# Which strain along [0001] under uniaxial stress gives W4Se5S3 (P3m1) the required band gap

We search for the strain along [0001] under uniaxial stress that brings the band gap of W4Se5S3 (P3m1) to 0.745 eV within 0.005 eV, using AM05 in Quantum ESPRESSO 7.5. A prior r2SCAN+D3(BJ) relaxation fixes the structures used here. The available runs cover 0, +0.75, +1.5 and +2.25 % and no settings in between.

We start at +2.25 % and obtain 0.809 eV. The search opens at the extreme end of the range, and the result there is too high. That leaves settings on one side only. We run +1.5 % next and obtain 0.777 eV. From the last two runs, a linear estimate gives about +0.75 %. The closest setting is +0.75 %, and it gives 0.743 eV. The result lies within the tolerance, which ends the search after three runs.